Volume per atom of TiB2 (P6/mmm) as a function of pressure, and where it meets the target

Using PBEsol in the unnamed plane-wave code, I looked for the pressure that brings the volume per atom of TiB2 (P6/mmm) to 8.282 Å³, to within 0.007 Å³. I should say that runs are possible at 0, 1.5, 3 and 4.5 GPa and at nothing in between.

Starting at 4.5 GPa, the result was 8.233 Å³.

The value so far is too low. Since pressure lowers the volume per atom, the next setting belongs on the side that corrects this, so I tried 3 GPa, which gives 8.278 Å³.

That meets the target within the tolerance, so there was no need to go further. In all, the search used two runs.